This search looked for a crystal among 11 crystals that contain indium whose effective hole mass was 0.243 mₑ to within 0.030 mₑ. Each candidate was calculated separately with LDA in SIESTA. Values of band gap for each candidate, taken from earlier calculations, were as follows.

| candidate | band gap (eV) |
|---|---|
| Ga3In3Se4S2 (Cm) | 0.511 |
| In2SeS (P-3m1) | 0.459 |
| Ga2In3As2P3 (Imm2) | 0.499 |
| Al4Ga2In2Te3Se5 (Pm) | 0.700 |
| In3BiO6 (R3) | 1.711 |
| InBi2SbS6 (R3m) | 0.404 |
| RbInS2 (I-42d) | 1.782 |
| Mg2Zn4Ga3InO12 (Pm) | 1.071 |
| Al2In3BAs6 (Cm) | 0.313 |
| Ga5InN6 (Cm) | 1.448 |
| Ga2In3AsP4 (R3m) | 0.526 |

For crystals that contain indium, earlier results indicated that effective hole mass mostly rose with band gap, with a larger band gap giving a larger effective hole mass. Candidates were chosen accordingly. Mg2Zn4Ga3InO12 was calculated first and gave 0.909 mₑ. The value was too high. The search moved to a smaller band gap with Ga2In3As2P3 (0.499 eV), which gave 0.098 mₑ. A straight line through the last two results gave about 0.601 eV for the band gap at the target. The candidate left closest to this was Ga2In3AsP4, at 0.526 eV, and it gave 0.122 mₑ. The value was too low. The search moved to a larger band gap with Al4Ga2In2Te3Se5 (0.700 eV), which gave 0.233 mₑ. Its result lay close enough to the target of 0.243 mₑ, so this was the crystal that was looked for.